### Finding the pressure that gives LaTaTe (P4/nmm) the density I want

The question is at which pressure the density of LaTaTe (P4/nmm) reaches 8.9 g/cm³, within 0.1 g/cm³, and MACE-MPA-0 calculations in MACE are used to find it. Keep in mind that the available settings are limited to 0, 2, 4 and 8 GPa.

The first run, at 0 GPa, gives 8.4 g/cm³. The value so far is too low, and since pressure raises the density, the next setting to try is 4 GPa, which gives 8.9 g/cm³. That is within the tolerance of the target, so the search stops here.